For InAg3 (Cu3Au type), we look for the biaxial strain in the (001) plane at which the mean nearest-neighbour distance comes to 2.9268 Å within 0.0020 Å. All runs use PBEsol and are done in the unnamed plane-wave code. Runs can be done at -1.5, -1, -0.5 and 0 %, but not at any setting in between or beyond.

Our starting point is −0.5 %, which gives 2.9127 Å.

So far the value is too low. Since stretching a crystal usually moves its atoms apart, the next setting to try is 0 %, which gives 2.9274 Å. That is close enough to the target of 2.9268 Å, so the search ends after two runs.